### Adjusting the biaxial strain in the (0001) plane to obtain a target minimum direct gap for Ga4Te3S (P3m1)

To locate the biaxial strain in the (0001) plane giving a minimum direct gap of 0.561 eV (within 0.010 eV) for Ga4Te3S (P3m1), a series of PBE+D3 calculations was run in PySCF. Prior to these calculations, the structures were relaxed with PBE+D3(BJ). The grid of settings comprised -3, -2, -1 and 0 % only.

The first run, at 0 %, gave 0.488 eV. The starting run was made at the end of the available range, and its value was too low. Only settings on one side were left, and −2 % was tried next. It gave 0.538 eV.

The straight line through the previous two runs crossed the target at about −2.9 %. At −3 %, the setting nearest to this, the value was 0.593 eV. The settings −3 % and −2 % are neighbours, and the target of 0.561 eV lay between their results. Neither result fell within the tolerance, so the search ended without a match. The closest was −2 % at 0.538 eV. A linear estimate between the two put the target near −2.4 %.

The table below lists the complete set of runs, ordered as they were carried out.

| strain (%) | minimum direct gap (eV) |
|---|---|
| 0 | 0.488 |
| −2 | 0.538 |
| −3 | 0.593 |